For ZnS (P6_3mc), we look for the biaxial strain in the (11-20) plane that brings the density to 4.16 g/cm³, to within 0.01 g/cm³, using PBEsol calculations in VASP. Runs can be done only at -0.8, 0, +0.8 and +1.6 %, and at no other settings.

Run one is at 0 % and comes out at 4.21 g/cm³. The current value is too high. It is known that stretching a crystal usually lowers its density, so +0.8 % is the sensible next setting. It gives 4.17 g/cm³. This is close enough to 4.16 g/cm³, and the search ends.